This part of the data set asks which of 9 crystals that contain germanium has a bulk modulus of 251 GPa, within 7 GPa. The bulk modulus is calculated for one candidate at a time with PET-OMat-S+D3(BJ) in UPET 0.3.1.

The table below lists the mean nearest-neighbour distance of each candidate, taken from earlier calculations.

```
candidate,structure,mean nearest-neighbour distance (Å)
Ge3SeS5,P3m1,2.434
Si2GeSn3C4,P1,2.039
Cd2GeSnAsP3,P1,2.427
GeSn3S8,I-42m,2.351
Ge2SnN4,P2_1/m,1.872
MgGeSbAs,I2_12_12_1,2.552
Si3Ge3N8,R3,1.765
ZnCu2GeSe4,I-4,2.397
Si5GeN8,I-4,1.748
```

Within crystals that contain germanium, previous results show an opposite trend between the two properties: as the mean nearest-neighbour distance increases, the bulk modulus mostly decreases. The next candidate is chosen with this in mind. For the first candidate, Si3Ge3N8, the calculation gives 224 GPa. To bring the result up, the search picks a crystal with a smaller mean nearest-neighbour distance: Si5GeN8 (1.748 Å). It gives 246 GPa. This is the crystal that was looked for, found after two runs.